Find the strain along [100] under uniaxial stress for which the volume per atom of Ga2In2SbP3 (Amm2) equals 25.70 Å³, within 0.01 Å³. The calculations use MACE-MPA-0 and run in MACE 0.3.16. A calculation is possible at -2.4, -1.6, -0.8 and 0 %, but at no other setting.

Start with 0 %. The calculation returns 25.88 Å³. The value so far is too high. We know that stretching a crystal usually gives it more volume. So the next setting is -0.8 %, on the side this points to. It gives 25.79 Å³. A linear estimate from the last two runs gives about -1.60 %. The nearest available setting is -1.6 %. There we get 25.70 Å³. The result lies within the tolerance. We are done after three runs.